# Dependence of the density of AuPd (R-3m) on biaxial strain in the (10-10) plane

This section determines the biaxial strain in the (10-10) plane at which the density of AuPd (R-3m) reaches 15.70 g/cm³, within 0.02 g/cm³. The question is answered by calculations with PBEsol in VASP 6.6.1. Results can be obtained at 0, +1.2, +2.4 and +3.6 %, and at no other settings.

The search begins at 0 %, where the result is 16.00 g/cm³.

The result so far is too high. The relation that stretching a crystal usually lowers its density determines the side on which the search continues, and the calculation at +2.4 % yields 15.70 g/cm³. The result is therefore close enough to the target of 15.70 g/cm³, and the search ends after two runs.